The density of AlGa3Sb4 (R3m) was to be brought to 5.32 g/cm³, within 0.01 g/cm³, by choosing the strain along [0001] under uniaxial stress. Each run used r2SCAN+D3(BJ) in VASP 6.6.1. Runs were possible only at -2, -1, 0, +1 and +2 %.

A first calculation at +1 % returned 5.22 g/cm³.

The value so far was too low. Since stretching a crystal usually lowers its density, the next run used 0 %, which gave 5.25 g/cm³.

From a straight line through the last two points, the target lay at about -2.3 %. A run at the nearest available setting, -2 %, returned 5.31 g/cm³.

The tolerance was met at this point, and the search for 5.32 g/cm³ was complete.